To identify which of 13 crystals that contain fluorine has a band gap of 10.903 eV, within 0.400 eV, candidates are calculated singly with rSCAN in VASP 6.6.1. For each candidate, the volume per atom from previous calculations is given in the table below.

| candidate | volume per atom (Å³) |
|---|---|
| LiAlF4 (P-43m) | 11.4 |
| VO2F (P4/mmm) | 12.4 |
| CdF2 (fluorite) | 13.1 |
| TaO2F (P4/mmm) | 15.1 |
| Mg2ScSe3F (P-6m2) | 18.3 |
| ZnF2 (rutile) | 11.5 |
| KF (rock salt) | 18.6 |
| CaF2 (fluorite) | 13.4 |
| LiF (rock salt) | 7.8 |
| LaBiTe2F2 (P3m1) | 27.5 |
| SbO2F (P4/mmm) | 14.5 |
| Rb2InAgF6 (Fm-3m) | 17.6 |
| LiBF4 (P-43m) | 9.4 |

Earlier results for crystals that contain fluorine show that a larger volume per atom mostly comes with a smaller band gap. This trend guides the choice of candidates. The first candidate is CdF2, with a calculated band gap of 3.714 eV. The result is too low. The next candidate, LiF, has a smaller volume per atom (7.8 Å³) and gives 10.671 eV. The search ends here, since this crystal meets the target within the tolerance.